Which of 12 crystals that contain zinc has a formation energy of -1.571 eV/atom, within 0.050 eV/atom? The formation energy is calculated with MACE-MPA-0 in MACE, one candidate at a time. Earlier calculations provide the mean nearest-neighbour distance of every candidate, listed below.

| candidate | structure | mean nearest-neighbour distance (Å) |
|---|---|---|
| LiZn2Ni | Heusler | 2.553 |
| Li4ZnP2 | R-3m | 2.424 |
| Zn2Cd2GeSnO8 | Pmm2 | 2.019 |
| Zn2GeO3 | P3m1 | 2.018 |
| Th2ZnN3 | Immm | 2.210 |
| MgZnCd2Te4 | Cm | 2.774 |
| ZnSO4 | F-43m | 1.553 |
| CaZn2 | P6/mmm | 2.803 |
| Zn4CdTe5 | I-4m2 | 2.710 |
| Zn2Hg3Te5 | Imm2 | 2.753 |
| Zn3Hg3SeS5 | P3m1 | 2.448 |
| Mg2Zn3O5 | Cm | 1.993 |

Earlier results for crystals that contain zinc show that a larger mean nearest-neighbour distance mostly goes with a higher formation energy. This guides the choice among the candidates.

1. First candidate: LiZn2Ni, giving -0.248 eV/atom.
2. This is too high, so a crystal with a smaller mean nearest-neighbour distance comes next: ZnSO4, with 1.553 Å. It gives -1.540 eV/atom.

The result is within the tolerance, and this crystal is the one sought.